# The electronic permittivity of Hf3TiO8 (Immm) as a function of share of Hf replaced by Zr

Calculations with PBEsol, run in VASP, are used to locate the share of Hf replaced by Zr at which the electronic permittivity of Hf3TiO8 (Immm) comes to 5.43, with a tolerance of 0.02. Calculations are available at 0, 33.3, 66.7 and 100 % and at no other settings.

At 33.3 %, the starting point, the result is 5.55. Because one result cannot indicate the direction, and this one lies above the target, a second point at 100 % is calculated. It comes out at 5.76.

Because that step led away from the target, the next run goes to the other side, at 0 %. It gives 5.43. Since this falls within the tolerance, the search is complete.